Selection by formation energy among crystals that contain tantalum

The task is to find which of 13 crystals that contain tantalum has a formation energy of -0.642 eV/atom, within 0.100 eV/atom. The formation energy is calculated for one candidate at a time with LDA in SIESTA.

For each candidate, the mean nearest-neighbour distance is available from earlier work and is summarised here.

```
candidate   structure  mean nearest-neighbour distance (Å)
TaAl10Re         P312                                2.706
TaAgS3           Amm2                                2.399
TaNbPdS6           Cm                                2.386
Ba3Ta2SnO9      P-3m1                                2.160
Ta3NbC4          Pmmm                                2.204
TaAl5            R-3c                                2.713
Hf3TaC4         Pm-3m                                2.262
TaNbO5           I4mm                                1.893
Ta4CN3           Cmmm                                2.160
TaNb2V3N6        P31m                                1.887
TaNbW2As8          Cm                                2.567
Ta2VN3          P-6m2                                2.138
TaC           WC type                                2.241
```

The choice is guided by a trend seen in earlier results for crystals that contain tantalum: where the mean nearest-neighbour distance is larger, the formation energy is mostly higher as well.

First, Hf3TaC4 was calculated, giving -1.016 eV/atom.

As the value is too low, the search moved to a larger mean nearest-neighbour distance, choosing TaNbPdS6 (2.386 Å). The calculation gave -1.070 eV/atom.

Against expectation, TaNbPdS6 gave a result further from the target. The mean nearest-neighbour distance does not account for everything, and the search goes on. As the value is too low, the search moved to a larger mean nearest-neighbour distance, choosing TaAgS3 (2.399 Å). The calculation gave -0.680 eV/atom.

This identifies the crystal in question, and no further candidates were examined.